We look for the biaxial strain in the (10-10) plane that brings the mean nearest-neighbour distance of TiS (NiAs type) to 2.457 Å (tolerance 0.002 Å), calculating with r2SCAN in VASP. The available settings are -2.4, -1.6, -0.8 and 0 %, and no others.

Run one is at 0 % and yields 2.478 Å. The value so far is too high. Since stretching a crystal usually moves its atoms apart, the next setting to try is -1.6 %. It gives 2.457 Å. Close enough to the target of 2.457 Å. The search ends after two runs.